Matching a wanted band gap within crystals of three elements

The band gap should be 5.6 eV, within 0.1 eV. Candidates: 13 crystals of three elements, calculated in turn with HSE06 in VASP 6.6.1. Each candidate's formation energy is already known from earlier calculations, as listed below.

```
candidate          formation energy (eV/atom)
MgGeS3 (R-3)                           −0.673
YNbO4 (I4_1/a)                         −3.370
NaTaO2 (P6_3/mmc)                      −2.325
Ba2Sn3O8 (C2/m)                        −2.155
CsIBr2 (R-3m)                          −1.123
Sr2CaS3 (P-3m1)                        −2.294
GaCuSe2 (R-3m)                         −0.382
SiSn6O8 (F-43m)                        −1.585
BaZnO2 (R-3m)                          −2.009
Al5Sb3Te3 (Pmm2)                       −0.405
Sr5TeSe4 (I4/m)                        −2.185
ScBN2 (R3m)                            −0.719
YGaN2 (R-3m)                           −0.887
```

In earlier results for crystals of three elements, formation energy and band gap mostly move in opposite directions: a higher formation energy goes with a smaller band gap. The next candidate is chosen on that basis.

The first candidate is BaZnO2. Its band gap comes out as 3.9 eV.

Too low. YNbO4, whose formation energy is −3.370 eV/atom, is lower in formation energy and gives 5.6 eV.

The result is close enough to 5.6 eV, and the search ends with this crystal.